Among 14 crystals that contain fluorine, the aim is one with a volume per atom of 21.51 Å³, within 0.20 Å³. Candidates are calculated one after another with PBE+U in VASP 6.6.1.

The mean atomic mass of each candidate is already known and is listed below.

| candidate | mean atomic mass (u) |
|---|---|
| Li3V2AgF12 (P1) | 25 |
| Rb4VCuF8 (P4/mmm) | 43 |
| TiV2TlF10 (Fdd2) | 39 |
| NaCrAg2F6 (P2_1/c) | 40 |
| InFeF6 (P4_2nm) | 36 |
| Cs2KMn3F9 (R3m) | 43 |
| Na2YMnF7 (Imma) | 29 |
| LiCrCuF6 (P4_2nm) | 26 |
| MnTlNiF6 (Imma) | 48 |
| CaNiCuF6 (P-31c) | 31 |
| HfVF7 (P2_1) | 40 |
| LiCdNi2F7 (Imma) | 34 |
| Cs3NiF6 (P-1) | 57 |
| Rb4Mn3CuF12 (Amm2) | 40 |

In earlier results for crystals that contain fluorine, the volume per atom was mostly larger where the mean atomic mass was higher. I took this as the guide for the search.

Rb4VCuF8 comes first. The calculation gives 17.85 Å³. Since the value is too low, the next choice is Cs3NiF6, whose mean atomic mass is higher at 57 u. The result is 21.47 Å³. Cs3NiF6 meets the target with 21.47 Å³, after two runs.